### Identification of a crystal with a prescribed maximum instantaneous d-shell moment among crystals of two elements

To identify which of 9 crystals of two elements reaches a maximum instantaneous d-shell moment of 3.436 μB within 0.030 μB, the maximum instantaneous d-shell moment is calculated candidate by candidate with PBEsol+DMFT as implemented in w2dynamics. The geometries used here had been obtained beforehand by relaxation with rVV10. DMFT describes the paramagnet at 600 K. Earlier calculations provide the maximum lasting d-shell moment for each candidate, as summarized below.

```
candidate  structure  max. lasting moment of a d shell (μB)
MoS2          P6_3mc                                  0.107
VS2           P6_3mc                                  0.428
TiS2              Cm                                  0.033
VTe2       CdI2 type                                  1.230
VSe2       CdI2 type                                  0.659
TiTe2            R3m                                  0.121
MoS3            Cmcm                                  0.076
CrTe2      CdI2 type                                  3.193
MoSe3           Cmcm                                  0.184
```

Among crystals of two elements, a larger maximum lasting d-shell moment has been found in earlier results to go mostly with a larger maximum instantaneous d-shell moment, and the selection was guided accordingly.

For TiS2, the first crystal calculated, the maximum instantaneous d-shell moment comes out as 1.450 μB. The value is too low, and CrTe2, having a larger maximum lasting d-shell moment of 3.193 μB, is therefore examined. It gives 3.447 μB. This crystal meets the target within the tolerance and is thus the one being looked for.